I looked for the biaxial strain in the (0001) plane that brings the band gap of CsRbMg2Cl6 (P-6m2) to 5.09 eV, within 0.01 eV, using PBE in FLEUR and trying one setting after another. I should add that I can only run the calculations at -3, -2, -1 and 0 % and at nothing in between.

The first setting was 0 %, with a result of 5.00 eV. Since the starting run sat at the extreme end of the range and its result was already too low, the search could only move the other way. I tried −1 % next and got 5.05 eV. A straight line through the last two runs reaches the target at about −1.8 %, and the nearest setting available is −2 %, which gave 5.09 eV. Since this lies within the tolerance, the search was complete after three runs.